Target density for ZnGa2O4 (spinel): search over share of Ga replaced by Sc

For ZnGa2O4 (spinel), the share of Ga replaced by Sc giving a density of 5.52 g/cm³ within 0.08 g/cm³ is located by calculations with MACE-MPA-0+D3(BJ) in MACE 0.3.16. Calculations are available only at the following settings: 0, 25, 50, 75 and 100 %.

A first calculation at 100 % gives 4.33 g/cm³.
The first run used the extreme setting at one end of the available range, and its value was already too low. Only settings on one side of it could therefore raise the value, and the next run used 75 %, which gave 4.70 g/cm³.
The linear estimate from the last two runs is about 20 %. The run is made at 25 %, the nearest available setting, and gives 5.53 g/cm³.
This lies within the tolerance of the target value, and the search ends here.